### Strain along [100] under uniaxial stress as a control on the minimum direct gap of ZrHfO4 (P2_1/m)

We sought the strain along [100] under uniaxial stress at which the minimum direct gap of ZrHfO4 (P2_1/m) reached 4.255 eV to within 0.004 eV, using LDA calculations in SIESTA. Structural relaxation had been done separately, with PBEsol. Only the settings -1, -0.5, 0, +0.5 and +1 % were accessible to the calculations.

The first run, at -1 %, gave 4.125 eV.

With the first run at one end of the range and its value too low, the remaining settings all lay on one side. We ran 0 % next and obtained 4.233 eV.

The last step went the right way but not far enough, so the next run was at +1 %. It gave 4.253 eV.

That result lay close enough to the target of 4.255 eV, so no further runs were made.